Determining the biaxial strain in the (100) plane that yields a target density in Na4Tl3Cd (P-4m2)

The aim is to determine the biaxial strain in the (100) plane at which the density of Na4Tl3Cd (P-4m2) reaches 6.45 g/cm³ to within 0.02 g/cm³. The question is addressed through calculations with PBE in Quantum ESPRESSO. Runs were possible at -3, -2, -1 and 0 % only, and the discussion below is confined to these settings.

At 0 %, the initial calculation yields a value of 6.21 g/cm³.

At -1 %, the calculation gives 6.30 g/cm³. This setting was selected because the preceding value was too low and because stretching a crystal usually lowers its density.

The straight line defined by the last two results crosses the target at roughly -2.7 %. The run at -3 %, the nearest setting, gives 6.49 g/cm³.

Since the results at -3 % and -1 % bracket the target, an intermediate setting, -2 %, is chosen next. The result is 6.39 g/cm³.

No available setting reproduces the target of 6.45 g/cm³ within the tolerance. The target lies between the results for the neighbouring settings -3 % and -2 %, yet neither is sufficiently close. The nearer of the two is -3 %, with 6.49 g/cm³, and a linear interpolation between the two results reaches the target at approximately -2.6 %.

The runs described above are collected in the table below, in the order in which they were carried out.

| strain (%) | density (g/cm³) |
|---|---|
| 0 | 6.21 |
| -1 | 6.30 |
| -3 | 6.49 |
| -2 | 6.39 |